Which of 13 crystals that contain oxygen has an electronic permittivity of 6.393, within 0.200? The electronic permittivity is calculated with PBEsol in VASP, one candidate at a time.

Known values of the minimum direct gap, from earlier calculations, for each candidate:

```
candidate,minimum direct gap (eV)
LuH3O3 (P6_3),3.781
NaClO4 (P4_2/nmc),5.081
Be4Se3O (P-43m),1.550
TiO2 (P4_2/mnm),1.831
ZnCO3 (R-3c),4.539
Li2ZrWO6 (P4/m),2.120
Na3ClO (Pm-3m),2.070
ScHf2TaO8 (I-4),3.957
ScAlBi2O6 (R-3),2.624
CO2 (P3_121),6.268
HfSiO4 (P-6m2),4.886
SrLaInO4 (I4mm),3.649
HfTiO4 (I4_1/amd),3.576
```

Guiding the choice is a trend from earlier results for crystals that contain oxygen: those with a larger minimum direct gap mostly have a lower electronic permittivity.

The first candidate is ScHf2TaO8, and its electronic permittivity comes out as 5.359. Below target, so the search moves to a smaller minimum direct gap: HfTiO4 at 3.576 eV gives 5.019. This time the rule fails: HfTiO4 moves away from the target, so more than minimum direct gap is at play. The search proceeds. With the value too low, ScAlBi2O6 is tried next for its smaller minimum direct gap of 2.624 eV. Result: 6.521. This is the crystal that was looked for. It meets 6.393, and the search needed three runs.